### Determination of the thickness of a film with (110) faces that gives BeSnAs2 (I-42d) a prescribed ionisation energy

This entry determines the thickness of a film with (110) faces at which BeSnAs2 (I-42d) attains an ionisation energy of 4.896 eV, within a tolerance of 0.006 eV. The calculations use PBEsol and were run in the unnamed plane-wave code. Calculations can be performed only at the following settings: 4, 7.9, 11.9 and 15.8 Å.

A first calculation at 4 Å yields 5.122 eV. The search began at a setting at the edge of the range, where the value proved too high. This leaves settings on a single side, of which 11.9 Å comes next. Its result is 4.896 eV. This result agrees with the target of 4.896 eV within the tolerance, and the search ends after two runs.